Here is how I searched 11 crystals that contain bismuth for a formation energy of -1.272 eV/atom, to within 0.040 eV/atom. Each candidate was calculated separately with PBE+D3(BJ) in Quantum ESPRESSO. The table below lists the volume per atom of each candidate, which I took from earlier calculations.

```
candidate   structure  volume per atom (Å³)
CuBiSCl2         Cmcm                  21.2
BiSbS3             Cm                  24.1
BiSb3Te6           Pm                  31.9
BiTeI            P3m1                  37.1
Bi3SbBr4O4       I4mm                  20.7
Bi4S4ICl3          Pm                  26.5
NaBiO2           P4mm                  15.2
BaBiS2F        P4/nmm                  24.5
InBi3Se3S3        R3m                  26.0
BiSbTe3           R3m                  32.4
InBiSe3          C2/m                  26.6
```

From what we already know about crystals that contain bismuth, a higher formation energy usually comes with a larger volume per atom. That guided the next pick.

1. The first candidate was BiSb3Te6. Its formation energy is -0.150 eV/atom.
2. The result exceeded the target, and a candidate with a smaller volume per atom was chosen, Bi3SbBr4O4 at 20.7 Å³. This gave -1.247 eV/atom.

That makes this the crystal I was after, matching -1.272 eV/atom closely enough.